The aim is to find which of 12 molybdenum-doped crystals that contain nitrogen has a change in volume per atom of -0.48 %, within 0.05 %. The change in volume per atom is calculated for one candidate at a time with PBEsol in VASP 6.6.1. The distance to the site's neighbours of each candidate is known from earlier calculations and is listed below.

```
candidate  crystal structure                                                              defect  mean distance to neighbours (Å)
Ti2NbN3               I4/mmm                                          Mo-doped, cell of 30 atoms                           2.1573
TaNb2CN2                P3m1                                          Mo-doped, cell of 24 atoms                           2.1872
ZrHfTiN3                P3m1  Mo-doped, +3% biaxial strain in the (0001) plane, cell of 24 atoms                           2.2466
TaNb2N3                P-6m2                                          Mo-doped, cell of 24 atoms                           2.1974
TiN                rock salt                                          Mo-doped, cell of 32 atoms                           2.1436
Ti2CN                   R-3m                                          Mo-doped, cell of 28 atoms                           2.1508
ZrHfN2                 P-3m1                                          Mo-doped, cell of 32 atoms                           2.2232
Ta4CN                  P-3m1                                          Mo-doped, cell of 24 atoms                           2.1436
HfTi2CN2               P-3m1                                          Mo-doped, cell of 24 atoms                           2.1982
ZrHf2CN2              I4/mmm                                          Mo-doped, cell of 30 atoms                           2.2576
Ta2NbN3                   P3                                          Mo-doped, cell of 36 atoms                           2.0141
Hf4CN3                  Cmmm                                          Mo-doped, cell of 32 atoms                           2.2656
```

The candidates are molybdenum-doped crystals that contain nitrogen. For such molybdenum-doped crystals that contain nitrogen, earlier results link a larger distance to the site's neighbours with a smaller change in volume per atom in most cases. The choice relies on this link.

The first candidate is Mo-doped TaNb2N3, with a change in volume per atom of -0.66 %. The result is too low, so the next candidate has a smaller distance to the site's neighbours: Mo-doped TaNb2CN2, at 2.1872 Å. It gives -0.63 %. The value falls short of the target, so the search moves to a smaller distance to the site's neighbours. Mo-doped Ti2NbN3, at 2.1573 Å, gives -0.49 %. This crystal meets the target, which ends the search.